Which of 8 films with (110) faces has an ionisation energy of 5.43 eV, within 0.05 eV? The ionisation energy is computed one candidate at a time with r2SCAN in VASP 6.6.1. All structures had been relaxed with PBEsol before these runs. The band gap of every candidate is already known from previous calculations:

```
candidate,crystal structure,film,band gap (eV)
GaP(110),zinc blende,11.5 Å,1.38
MgO(110),rock salt,7.4 Å,2.47
GaAgSe2(110),I-42d,6.3 Å,1.62
In5Sb2As3(110),–,"11 Å, Sb at the surface",0.71
BN(110),zinc blende,19.1 Å,3.14
MgSiAs2(110),I-42d,10.5 Å,1.14
MgCdTe2(110),I-42d,11.4 Å,2.43
GeSn(110),zinc blende,"10.8 Å, H-capped",0.79
```

Among films with (110) faces, those with a larger band gap have mostly had a higher ionisation energy in earlier results. That guides which candidate to try.

1. I started with In5Sb2As3(110). Its ionisation energy comes out as 4.66 eV.
2. Too low. A larger band gap should help, so the next candidate is GaAgSe2(110), with a band gap of 1.62 eV. It gives 5.98 eV.
3. By a linear estimate the target needs a band gap of about 1.24 eV. I ran MgSiAs2(110) (1.14 eV), the nearest remaining, and got 5.42 eV.

It matches 5.43 eV, which ends the search after three runs.